Finding a crystal with a chosen maximum atomic spin moment among crystals that contain sulfur

Which of these 14 crystals that contain sulfur has a maximum atomic spin moment of 3.66 μB, within 0.20 μB? We calculate the maximum atomic spin moment for one candidate at a time, using PBE+U in VASP 6.6.1.

From earlier calculations we already know the volume per atom of each candidate. Here they are:

```
candidate,structure,volume per atom (Å³)
LaMnSO6,C2/c,12.18
EuAgSbS3,P2_1/c,25.43
NiSO3F,P2_1/c,12.87
Na2CoS2O6,C2/m,12.42
LiGd3GeS7,P6_3,21.00
GdTlAg2S3,Pnma,23.55
LiEuB3S6,Cc,21.54
NaMnS2O8,P321,13.66
Gd2Mn3Sb4S12,Cm,21.95
GdCu3S3,R-3,18.10
Mn2SO4F2,C2/c,11.12
CrSO4,Pnma,12.98
EuSb2S4,Pnma,24.66
Gd3CrBeS7,P6_3,20.47
```

We can use a trend seen in earlier results for crystals that contain sulfur. Those with a larger volume per atom mostly have a larger maximum atomic spin moment, which tells us where to look.

1. Our first candidate, Na2CoS2O6, gives 2.74 μB.
2. The value is below the target. We move to a larger volume per atom and pick NaMnS2O8, with 13.66 Å³, which gives 4.38 μB.
3. A linear estimate based on the last two results points to a volume per atom of about 13.12 Å³. We pick CrSO4, whose volume per atom of 12.98 Å³ is nearest among the remaining crystals, and get 3.78 μB.

So this is the crystal we were looking for, and the search stops here after three runs.